For MgCdSeS (P3m1), we look for the pressure at which the band gap equals 1.64 eV within 0.01 eV. Each run uses WC in Quantum ESPRESSO 7.5. Our calculations admit no settings other than 0, 1.5, 3 and 6 GPa.

We start the search at 0 GPa, which gives 1.57 eV.

The search begins at one end of the available settings. The result lies below the target, which points the search inward. The run with 1.5 GPa follows and gives 1.64 eV. The result is close enough to the target of 1.64 eV, so no further run is needed.